At which share of Ge replaced by C does the mean nearest-neighbour distance of SiGe (Pm) come to 1.9763 Å, within 0.0300 Å? We answer this with PET-MAD-S 1.6 calculations in UPET. Runs are available at 0, 12.5, 50, 87.5 and 100 % and at no other setting.

The first run, at 12.5 %, gives 2.2622 Å.

This is too high, and one run does not show which way to go, so we try 50 % next. It gives 1.9964 Å. This is within the tolerance, so the search ends.